# Finding the right strain along [100] under uniaxial stress for a target density of TaVN2 (Pmm2)

We want to find the strain along [100] under uniaxial stress at which TaVN2 (Pmm2) has a density of 11.03 g/cm³, to within 0.01 g/cm³. The calculations use revPBE in VASP 6.6.1. In this set of calculations, runs are possible at -3, -2, -1 and 0 % and nowhere in between.

The first run, at 0 %, gives 10.80 g/cm³. The current value is too low. From physics, stretching a crystal usually lowers its density, so the search moves on to −1 %. The result is 10.87 g/cm³. Going by a straight line through the two latest runs, the target sits at about −3.3 %. We run at −3 % and obtain 11.03 g/cm³. That meets the target, so we stop after three runs.

The following table gathers the runs discussed above and keeps the order in which they were run.

\begin{tabular}{lr}
\hline
strain (\%) & density (g/cm³) \\
\hline
0 & 10.80 \\
-1 & 10.87 \\
-3 & 11.03 \\
\hline
\end{tabular}